### Screening crystals that contain germanium for a desired volume per atom

This section searches 13 crystals that contain germanium for one whose volume per atom equals 13.236 Å³, allowing a deviation of 0.500 Å³. Each candidate is calculated separately in UPET 0.3.1 with PET-OMat-S. The table below gives the mean atomic mass of the candidates, known before the search begins.

\begin{tabular}{lrr}
\hline
candidate & structure & mean atomic mass (u) \\
\hline
Cr3Ge2 & P-6m2 & 60.2 \\
Li2CuGe & F-43m & 37.5 \\
Ru4GeP & P4mm & 84.6 \\
CoPd3Si2Ge2 & P4mm & 72.5 \\
ZnGeSbP & I2\_12\_12\_1 & 72.7 \\
SiGeSn4N8 & Pm & 49.1 \\
Ti3MoSi3Ge & Pm & 49.6 \\
ZrGeO4 & I4\_1/a & 38.0 \\
Ge2SnTe3 & Immm & 107.8 \\
CoGe2 & fluorite & 68.1 \\
Ni2Pt2Si3Ge & Pm & 83.1 \\
ScGeSbSe4 & Cmme & 79.3 \\
SiGe5 & Imm2 & 65.2 \\
\hline
\end{tabular}

Among crystals that contain germanium, a higher mean atomic mass has generally been found to accompany a larger volume per atom in earlier results. The selection of candidates is guided accordingly.

As the first candidate, SiGe5 is calculated, yielding a volume per atom of 23.224 Å³.

Since the result exceeds the target, the next candidate is chosen with a lower mean atomic mass. This is Li2CuGe, with a mean atomic mass of 37.5 u, and its calculation yields 13.202 Å³.

This crystal is therefore the one that was sought, and the search ends after two runs.